Finding one of the crystals of space group P6/mmm that contain chlorine with the wanted density

We have been working through 13 crystals of space group P6/mmm that contain chlorine to find one with a density of 4.90 g/cm³, within 0.10 g/cm³, by calculating the density of each candidate in turn with PBE in VASP 6.6.1.

For each candidate we already had the mean atomic mass, as shown in the following table.

```
candidate  mean atomic mass (u)
ScI2Cl                       84
B4Cl3                        21
AlClF2                       25
Al5Cl2                       29
CaPtCl4                      63
CaY3Cl2                      63
Rb2N3Cl                      41
WTe3Cl2                     106
ZrBr2Cl                      72
Li5Cl3                       18
LaAl2Cl                      57
SrCl2                        53
Nd2Y2Cl                     100
```

For crystals of space group P6/mmm that contain chlorine, previous results indicate that the density tends to be higher where the mean atomic mass is higher, and the choice of the next candidate followed this trend.

The search opened with CaPtCl4, which gave 4.77 g/cm³.

Since the value lay below the target, the next candidate was ZrBr2Cl, which has a higher mean atomic mass of 72 u, and its calculation returned 3.33 g/cm³.

The calculation for ZrBr2Cl did not follow the rule of thumb and led away from the target, so the mean atomic mass cannot be the whole story. We pressed on with the remaining candidates. As that fell short of the target, WTe3Cl2 followed, a crystal with a higher mean atomic mass (106 u), and it gave 4.91 g/cm³.

That matches the target of 4.90 g/cm³, and the search was complete.